For Nb (bcc), I look for the share of Nb replaced by Ag at which the volume per atom comes to 17.020 Å³, within 0.030 Å³, using LDA in SIESTA 5.4.2. The available runs cover 0, 25, 50 and 75 %, with nothing in between.

The first result, at 0 %, is 17.230 Å³.

The first run was made at an extreme of the available settings, and the value obtained was too high. Only the settings on one side therefore remain, and 25 % is taken next. It gives 17.088 Å³.

The value moves toward the target without reaching it, so I go on to 50 % and get 17.005 Å³.

That result is close enough to 17.020 Å³, and the search ends after three runs.

Interpolating between the results, I estimate exactly 17.020 Å³ at about 45.5 %.